Calculations with PET-MAD-S 1.6 in UPET 0.3.1 locate the thickness of a film with (110) faces at which the mean nearest-neighbour distance of BeSe (zinc blende) comes to 2.1739 Å, accepting a deviation of 0.0010 Å. We compute this quantity only at 5.4, 7.3, 9.1 and 10.9 Å.

At 9.1 Å, the calculation yields 2.1896 Å. This lies above the target, and one point cannot show how the value changes, so a second run follows at 5.4 Å. It gives 2.1733 Å. The result meets the tolerance, and no further runs are needed.